# The in-plane stress of CoRuSn2 (P2_1) as a function of biaxial strain in the (010) plane

Calculations with SevenNet-0, run in SevenNet, were set up to find the biaxial strain in the (010) plane at which the in-plane stress of CoRuSn2 (P2_1) reached 1.142 GPa, give or take 0.100 GPa. Only a fixed set of settings was available for the simulations: -1, -0.5, +0.5 and +1 %.

Starting at +0.5 %, the calculation returned 0.597 GPa. The value so far was too low. Since more stretching needs more tensile stress, the next run used +1 %, which gave 1.187 GPa. That was close enough to 1.142 GPa, and the search ended after two runs. An interpolation between the runs put the exact value of 1.142 GPa at about +0.962 %.